My aim was to find the biaxial strain in the (010) plane for which the mean nearest-neighbour distance of ZnHgS2 (Cm) comes to 2.419 Å with an accuracy of 0.001 Å. I did this with r2SCAN in VASP. Runs were possible only at -1.5, -0.75, 0, +0.75 and +1.5 %, so I had to choose from these values.

My first run, at −1.5 %, gave 2.395 Å. The value so far was too low. Since stretching a crystal usually moves its atoms apart, I moved to 0 %, which gave 2.411 Å. A straight line through the last two runs reaches the target at about +0.75 %. The nearest setting I could use was +0.75 %, and it gave 2.419 Å. The result is within the tolerance, which ended the search after three runs.